This search targets a band gap of 1.598 eV, within 0.010 eV, for Ga2TeS2 (I4_1md). The variable is the share of Ga replaced by In, and PBEsol calculations in the unnamed code supply each value. Runs are available at 0, 25, 50, 75 and 100 % and at no other settings.

Starting at 100 %, we find 1.540 eV.

Because the opening run already sits at the end of the range and falls short of the target, the search can only continue in one direction. The next run uses 75 % and yields 1.563 eV.

The last step helps but does not reach the target. Moving on to 25 % yields 1.855 eV.

Since the runs at 25 % and 75 % bracket the target, we try 50 %, which lies between them, and obtain 1.599 eV.

This is within the tolerance of the target value, so the search ends.

Between the runs, an interpolation places the exact value of 1.598 eV at about 50.7 %.